**Finding the strain along [010] under uniaxial stress that gives BaSrHfSnO6 (Pmmm) the wanted transverse strain**

At which strain along [010] under uniaxial stress does the transverse strain of BaSrHfSnO6 (Pmmm) come to -0.39 %, within 0.04 %? Calculations with PET-OMAD-S in UPET 0.3.1 answer this. Runs can only be set up at the following settings: -1.6, -0.8, +0.8 and +1.6 %.

The first run, at -1.6 %, gives 0.42 %. So far the result is too high, and it is known that a crystal that is stretched in one direction usually shrinks across it. The search therefore continues with -0.8 % and obtains 0.21 %. Taking a straight line through the last two points, the target falls at about +1.49 %. Running at the nearest setting, +1.6 %, gives -0.40 %. The target of -0.39 % is now met within the tolerance, and the search is complete.